Searching over the biaxial strain in the (111) plane for a wanted minimum direct gap of ZnTe (zinc blende)

For ZnTe (zinc blende), we want to find the biaxial strain in the (111) plane at which the minimum direct gap comes to 1.091 eV, within 0.010 eV. We answer this with calculations using PBEsol in GPAW 26.7.0. The atomic positions and cell shapes come from an earlier relaxation with r2SCAN. Only the following settings are open to us for calculations: 0, +0.75, +1.5 and +2.25 %. Any answer must come from one of these.

As a starting point we choose 0 %, and the calculation gives 1.183 eV. A value that is too high at an extreme setting narrows the search a good deal: only the settings on one side are left. Following this, we move on to +0.75 %. The calculation gives 1.085 eV. That result lies within the tolerance, and we can stop here. The search took two runs.